Which of the crystals of space group C2/m that contain gold has the maximum atomic spin moment we want

Which of these 8 crystals of space group C2/m that contain gold has a maximum atomic spin moment of 3.9 μB, within 0.1 μB? We find out by calculating maximum atomic spin moment for one candidate after another with PBEsol in VASP 6.6.1. The table below collects the density of states near the Fermi level of the candidates, as found in earlier calculations.

```
candidate,DOS within 0.2 eV of the Fermi level (states/eV per atom)
CoAu2Rh,1.26
Mn2Au5,0.35
CoCuAu2,1.01
FeAu3,0.70
CoAgAu2,1.02
Cr2GaAuO4,0.24
NiAu,1.19
ZrMnAu,0.81
```

Looking at earlier results for crystals of space group C2/m that contain gold, we see that a higher density of states near the Fermi level usually comes with a smaller maximum atomic spin moment. That tells us where to look.

We begin with FeAu3 and get a maximum atomic spin moment of 3.0 μB.

This is too low. A crystal with a lower density of states near the Fermi level is next. This is Mn2Au5, with a density of states near the Fermi level of 0.35 states/eV per atom. It gives 3.9 μB.

That's within the tolerance of the target, so we have found our crystal.